Searching crystals that contain molybdenum for a given phonon-limited resistivity at 300 K

Out of 11 crystals that contain molybdenum, we want the one with a phonon-limited resistivity at 300 K of 31.98 μΩ cm, give or take 1.00 μΩ cm. Each candidate gets its own r2SCAN run in the unnamed code. Each candidate has a known Drude plasma energy from earlier calculations. They are listed below.

| candidate | Drude plasma energy (eV) |
|---|---|
| Ti3MoSi2 (Fmm2) | 3.442 |
| NbMoN (P3m1) | 6.740 |
| TiMoSi4 (F222) | 3.216 |
| NbVMo2 (F-43m) | 7.542 |
| Rh5Mo (P-62m) | 5.294 |
| ZrMoC2 (P-6m2) | 3.068 |
| WMo2 (I4/mmm) | 7.987 |
| Nb2Mo (P-3m1) | 8.153 |
| NbMoSi4 (P4/mmm) | 3.698 |
| Ti2RuMo (P4/mmm) | 6.625 |
| Pd5Mo (P-62m) | 3.084 |

In crystals that contain molybdenum, earlier results link the two the other way round. A higher Drude plasma energy mostly means a lower phonon-limited resistivity at 300 K. We let that steer the choice. First candidate: Ti2RuMo. Result: 11.61 μΩ cm. Too low. So next we want a lower Drude plasma energy. That's NbMoSi4, at 3.698 eV. It gives 18.19 μΩ cm. Below target. Next is ZrMoC2, whose Drude plasma energy is lower, at 3.068 eV. We get 31.42 μΩ cm. That matches 31.98 μΩ cm. This is the one. It took three runs.